**Finding the share of Sc replaced by Al that sets the Poisson's ratio of Sc2O3 (R-3c)**

We look for the share of Sc replaced by Al at which Sc2O3 (R-3c) has a Poisson's ratio of 0.2848, within 0.0050. The runs use PBEsol in the unnamed plane-wave code. The search is limited to 0, 25, 50, 75 and 100 %. Runs at other settings are not possible.

Starting at 50 % yields 0.2696. This is too low. One run does not show which way to go, so we try 75 %. It gives 0.2683.

This step moved away from the target. A run at 25 %, on the opposite side, gives 0.2944. We found no setting within the tolerance. The target of 0.2848 lies between the values for 25 % and 50 %. Of these, 25 % is closer, at 0.2944. Interpolating between the two gives roughly 35 %.